For Sr2ZrHfN4 (C2/m), I need the strain along [100] under uniaxial stress that brings the band gap to 1.642 eV, within 0.006 eV. The runs use GLLB-SC in GPAW 26.7.0. Before computing the values, I relaxed the structures with PBEsol. The available settings are 0, +1.5, +3 and +4.5 %, and nothing in between.

At +4.5 % the result is 1.589 eV.

I started at one end of the available settings and the value was too low. Every remaining setting lies on one side. With +3 % the value is 1.640 eV. This result is within the tolerance, so no further runs are needed.